Problem: find the pressure for which the change in volume per atom of GaInAs2 (P-4m2) is -2.381 %, within 0.300 %. Method: calculations with PBEsol, carried out in VASP 6.6.1. Keep in mind that the crystal can be computed at 1.5, 3, 4.5 and 6 GPa only.

Starting at 3 GPa, we obtain -4.417 %.

The value lies below the target, but from one run we cannot tell which way to move. A run at 4.5 GPa gives -6.211 %.

A straight line through the last two runs reaches the target at about 1.3 GPa. The nearest available setting is 1.5 GPa, which gives -2.276 %.

That result is close enough to -2.381 %, and the search stops after three runs.